**Finding the strain along [11-20] under uniaxial stress that gives MgZnGe2O6 (R3) a chosen band gap**

This section describes how I searched for the strain along [11-20] under uniaxial stress at which the band gap of MgZnGe2O6 (R3) equals 2.99 eV within 0.01 eV, with calculations at the PBEsol level in GPAW. Only -2.4, -1.6, -0.8 and 0 % can be used as settings.

A first run at 0 % results in 2.91 eV.

The value from the first run, taken at an end of the range, was too low. The settings left to try all lie on the same side of it. Of these, −0.8 % is next, with a result of 2.94 eV.

A straight line through the last two runs reaches the target at about −2.13 %. The nearest available setting is −2.4 %, which gives 2.99 eV.

This is within the tolerance of the target, so I stopped the search here.